Which of these 11 crystals that contain gallium has a band gap of 4.100 eV, to within 0.070 eV? We work through them one at a time with PBE in VASP. Keep in mind that the geometries were taken from a PBEsol relaxation done beforehand.

The table below lists the mean atomic mass of each candidate, which is already known.

```
candidate         mean atomic mass (u)
GaTlTeSe (Ima2)                 120.17
LiGaO2 (R-3m)                    27.17
GaInN2 (P3m1)                    53.14
GaTlTeSe (Ama2)                 120.17
Ga4Mo (Immm)                     74.97
Ga4W (Immm)                      92.55
GaNi2As (Pmn2_1)                 65.51
GaInO3 (R3c)                     46.51
AlGa3In2As6 (Cm)                 76.28
Zr3Ga2 (P4/mbm)                  82.62
GaInP2 (P3m1)                    61.62
```

Earlier results tell us that for crystals that contain gallium, the band gap is mostly smaller when the mean atomic mass is higher. That guides the choice here.

We start with GaInO3, which gives 1.780 eV. Too low. The next candidate is LiGaO2, with a lower mean atomic mass of 27.17 u, and it gives 4.068 eV. That is within the tolerance, so this is the crystal we were looking for.